Calculations with r2SCAN in VASP are used to find the biaxial strain in the (001) plane at which the minimum direct gap of SrTa2Bi2O9 (I4/mmm) is 3.09 eV, within 0.02 eV. Runs can be performed at -3, -2, -1 and 0 % and at no other settings.

A first calculation at -3 % gives 2.84 eV. The search began at an extreme of the available settings. The value obtained there was too low, which leaves only settings on one side. Of these, -2 % is taken next and gives 2.99 eV. A linear estimate from the last two runs gives about -1.3 %. Since -1 % is the nearest available setting, it is used next, yielding 3.10 eV. This value meets the target of 3.09 eV within the tolerance, and no further run is needed.